Problem: at which share of Si replaced by Sb does the distance to the site's neighbours of PdPtSi2 (Pmn2_1) reach 2.619 Å, within 0.010 Å? We answer this with SevenNet-l3i5 calculations in SevenNet. Calculations are available only at the following settings: 0, 6.25, 12.5 and 25 %.

A first calculation at 12.5 % returns 2.789 Å. So far the value is above the target. A second point at 6.25 % gives 2.776 Å. The last step helped but did not go far enough. At 0 % the result is 2.614 Å. Here the result meets the target within the tolerance, and the search is complete after three runs.